**Setting the mean nearest-neighbour distance of Mo2SeS3 (single layer) through the choice of biaxial strain in its plane**

We look for the biaxial strain in its plane that brings the mean nearest-neighbour distance of Mo2SeS3 (single layer) to 2.413 Å, to within 0.001 Å, with PBEsol calculations run in GPAW 26.7.0. No setting other than -1, -0.5, 0, +0.5 and +1 % can be run.

We start at 0 % and obtain 2.409 Å.

The current result is too low. Because stretching a crystal usually moves its atoms apart, the step goes to +1 %. It gives 2.416 Å.

The linear estimate from the last two runs is about +0.57 %, so the next run is at +0.5 %, the closest available setting: 2.413 Å.

The target is met at +0.5 %, with 2.413 Å, after three runs in total.